For C (diamond), which share of C replaced by Si brings the mean nearest-neighbour distance to 2.02 Å, within 0.05 Å? We calculate it with PET-OMAD-S, using UPET. Any run has to use one of 0, 25, 50, 87.5 and 100 %. Settings in between are not available.

The first run, at 87.5 %, gives 2.12 Å. That is too high. One run does not tell us which way to go, so we try 50 % next and get 1.89 Å. 50 % and 87.5 % are neighbouring settings, and the target of 2.02 Å lies between their results. Neither result is within the tolerance, though. The closer one is 87.5 %, at 2.12 Å. A straight line between the two results reaches 2.02 Å at about 71 %.